# Finding the biaxial strain in the (0001) plane that gives NaTiBrN (R3m) a chosen density

At what biaxial strain in the (0001) plane does the density of NaTiBrN (R3m) reach 4.192 g/cm³, within 0.010 g/cm³? Calculations with MACE-MPA-0 in MACE answer this. Runs are possible only at -1.5, 0, +1.5 and +3 %.

Start at 0 %. This gives 4.105 g/cm³. Current value: too low. Because stretching a crystal usually lowers its density, we move to −1.5 %. Result: 4.197 g/cm³. This meets the target, 4.192 g/cm³, within the tolerance. The search took two runs. For exactly 4.192 g/cm³, interpolation suggests about −1.42 %.